# A search over crystals with the Heusler structure for a given Grüneisen parameter

We want to find, among 10 crystals with the Heusler structure, one with a Grüneisen parameter of 1.80, give or take 0.02. I calculate the Grüneisen parameter with PBEsol in VASP for one candidate after the other.

The table below lists the Debye temperature for each candidate, taken from earlier calculations.

```
candidate  elastic Debye temperature (K)
Y2AgAu                             226.6
MgScAg2                            281.0
ScAlCu2                            416.4
TiAlCu2                            448.2
Ga2IrRu                            394.3
NbGaFe2                            524.4
LiIn2Pt                            238.4
VInFe2                             448.0
YInAg2                             224.0
TiTaMo2                            281.9
```

Among crystals with the Heusler structure, a higher Debye temperature has mostly gone with a smaller Grüneisen parameter in earlier results. That helped decide which candidate to try.

1. I started with MgScAg2, which gave 1.84.
2. That is too high, so the next candidate has a higher Debye temperature: Ga2IrRu, with 394.3 K. It gave 2.32.
3. Against the rule of thumb, Ga2IrRu took the result further from the target. So the Debye temperature is only part of the picture, and the search continues. Since the result is above the target, I moved to a higher Debye temperature and took NbGaFe2 (524.4 K), which gave 1.71.
4. Too low, so the search moved to a lower Debye temperature. The next candidate, TiAlCu2 with 448.2 K, gave 1.75.
5. The value is too low, so the next choice was ScAlCu2, whose Debye temperature is lower at 416.4 K. It came out at 1.81.

Since that is close enough to 1.80, this crystal is the one the search was meant to find, and the search ends after five runs.